### Setting the biaxial strain in the (001) plane to reach a chosen minimum optical phonon frequency in Al2Pt (I4/mmm)

This section looks at the minimum optical phonon frequency of Al2Pt (I4/mmm). We look for the biaxial strain in the (001) plane where it equals 166.03 cm⁻¹, within 2.00 cm⁻¹. All runs use r2SCAN in the unnamed code. Only the following settings are possible for the runs: -3, -2, -1 and 0 %.

At 0 %, the first run gives 154.84 cm⁻¹. The search started at one end of the range, and the result was too low. That leaves only the settings on one side. I chose -1 % for the next run. The result was 166.31 cm⁻¹. This result is within the tolerance. The search took two runs in total. To reach exactly 166.03 cm⁻¹, interpolation between the runs suggests a setting of about -0.98 %.